# Search over biaxial strain in the (0001) plane for a target volume per atom of Hf4Al2CN (P-3m1)

Task: find the biaxial strain in the (0001) plane at which Hf4Al2CN (P-3m1) has a volume per atom of 15.516 Å³ (tolerance 0.010 Å³). Calculations are run with LDA in SIESTA. No settings other than 0, +0.5, +1 and +1.5 % can be run.

The first run is made at 0 %. Result: 15.425 Å³. Result so far: too low. It is known that stretching a crystal usually gives it more volume. Accordingly, +1 % was run next and gave 15.613 Å³. The last two runs, joined by a straight line, put the target near +0.48 %. At +0.5 %, the nearest available setting, 15.518 Å³ is obtained. The result lies within the tolerance of the target, so the search was ended after three runs.

The runs described above are tabulated below in order of execution.

```
strain (%)	volume per atom (Å³)
0	15.425
1	15.613
0.5	15.518
```